### Finding a crystal with a wanted lattice parameter c among crystals of space group R3

Among 13 crystals of space group R3, which reaches a lattice parameter c of 17.6487 Å to within 0.2000 Å? Calculations with VASP at the rVV10 level, one crystal at a time, decide it. Known values of the mean atomic mass for the candidates:

```
candidate   mean atomic mass (u)
TiCoCl6                     39.9
Zn2SiGeSe6                  70.5
TiCrI6                     107.7
Sc2AlN3                     26.5
AgAuTcCl6                   68.3
Zr3SeS5                     57.0
Sn3TeSe5                    97.6
LiAgTcCl6                   47.2
CuAgTcCl6                   53.5
Al2GaInO6                   33.5
Sn3Te5Se                   119.2
ScAlGaInO6                  35.2
Zr3Se5S                     77.8
```

Earlier results for crystals of space group R3 show that those with a higher mean atomic mass mostly have a larger lattice parameter c, which guides the choice. Starting with CuAgTcCl6, the lattice parameter c comes out as 17.3864 Å. Too low. Next is Zr3SeS5, with the higher mean atomic mass of 57.0 u, giving 17.7345 Å. That is within tolerance. This crystal is the one looked for, and the search ends.